Target: a mean nearest-neighbour distance of 1.8941 Å for TiO2 (P4_2/mnm), give or take 0.0010 Å. The setting to find is the thickness of a film with (100) faces. Calculations are done with Buckingham in LAMMPS. The available settings are 4.6, 6.9, 9.2 and 11.5 Å. There are no runs at any other setting.

First run, at 11.5 Å: 1.9067 Å. We started at one end of the settings and landed too high. So the search continues on the only side left, with 9.2 Å, giving 1.9016 Å. Same direction, one step further: 6.9 Å, with 1.8936 Å. That is close enough to 1.8941 Å, within the tolerance, so the search ends after three runs.